The question is at which share of Al replaced by Ga the band gap of AlBPN (P3m1) reaches 0.833 eV, within 0.060 eV. We answer it with r2SCAN calculations in GPAW. Before these calculations, all structures were relaxed with PBE. In this protocol, the allowed settings are fixed to 0, 33.3, 66.7 and 100 %. Intermediate settings cannot be run.

We start at 66.7 % and obtain 1.026 eV. This is too high, and one point alone does not tell us which way to move. The second run, at 100 %, gives 0.717 eV. Between 66.7 % and 100 % there is no further setting to try. Their results bracket the target of 0.833 eV, but neither lies within the tolerance, so the search stops here. We report 100 % as the closest, with 0.717 eV, and note that a linear interpolation places the target at about 87 %.